The question addressed here is which strain along [001] under uniaxial stress brings the band gap of MgSe (rock salt) to 1.46 eV, to within 0.01 eV, and it is answered by a series of LDA calculations with CP2K. The setup permits computations at 0, +1.2, +2.4 and +3.6 %, and no further settings are included in the series.

At 0 %, the starting point of the search, the result is 1.55 eV.

The extreme setting used in the first run produced a value that was too high, which leaves only one side of the range open. The run with +2.4 % follows and gives 1.38 eV.

From a straight line through the last two points, the target should lie at about +1.3 %. The closest setting that can be used is +1.2 %, which yields 1.46 eV.

The target of 1.46 eV is thus met within the tolerance, which concludes the search.